The target is a lattice parameter a of 3.1254 Å for ReMoS4 (P-3m1), with a tolerance of 0.0030 Å. The setting varied is the pressure. Each run uses PBE+D3(BJ) in VASP 6.6.1. Calculations are available only at 0, 2, 4 and 6 GPa.

Run 1 is at 0 GPa and gives 3.1499 Å. A result that is too high calls for a change of setting. The change is chosen because pressure usually shortens the lattice parameters. 4 GPa is taken next. It yields 3.1024 Å.

The straight line through the last two points gives 2.1 GPa. The nearest possible setting is 2 GPa. There the value is 3.1245 Å. The result matches the target of 3.1254 Å within the tolerance. No further run is needed.